The aim is to find the pressure at which Cd4Te2SeS (Pm) has a lattice parameter b of 4.352 Å within 0.006 Å, using PBEsol calculations in the unnamed plane-wave code. Runs are available only at 0, 1, 2 and 4 GPa.

The search starts at 2 GPa, where the value is 4.341 Å. The current value is too low, and pressure usually shortens the lattice parameters. This points to 0 GPa as the next setting. It gives 4.400 Å.

Between 0 GPa and 2 GPa lies the target, so 1 GPa is run and gives 4.369 Å. The search ends without a match. Results for 1 GPa and 2 GPa, adjacent settings, lie on either side of 4.352 Å, both outside the tolerance. The nearest is 2 GPa at 4.341 Å. Interpolating linearly gives about 1.6 GPa.